### Computational screening of crystals that contain zinc by formation energy

Among 10 crystals that contain zinc, we search for one with a formation energy of -1.140 eV/atom within 0.070 eV/atom. Candidates are computed one by one using PBE in VASP 6.6.1.

The table below lists the mean nearest-neighbour distance of each candidate, known from earlier calculations.

| candidate | structure | mean nearest-neighbour distance (Å) |
|---|---|---|
| ZnW6SiTe6 | P-6 | 2.84 |
| Ba2ZnS3 | Pnma | 2.64 |
| Zn2Hg2TeS3 | P3m1 | 2.50 |
| Zn4Te2SeS | P4mm | 2.58 |
| Ca2MgZn2O5 | R3m | 2.04 |
| Zn4GaCdOs2 | R-3m | 2.65 |
| ZnInTlO4 | R3m | 2.11 |
| Mg2ZnCdSe4 | P-42m | 2.55 |
| MgZn2Ni | P4/mmm | 2.61 |
| Mg2ZnS3 | P-3m1 | 2.58 |

The choice of candidates relies on a trend from earlier results for crystals that contain zinc: a larger mean nearest-neighbour distance mostly goes with a higher formation energy. Starting with Ca2MgZn2O5 yields -2.137 eV/atom. A larger mean nearest-neighbour distance is needed, and Zn2Hg2TeS3 (2.50 Å) is calculated next, returning -0.337 eV/atom. Since the value is too high, ZnInTlO4 is tried next, having a smaller mean nearest-neighbour distance of 2.11 Å. It yields -1.161 eV/atom. This crystal is the one sought, and the search ends after three runs.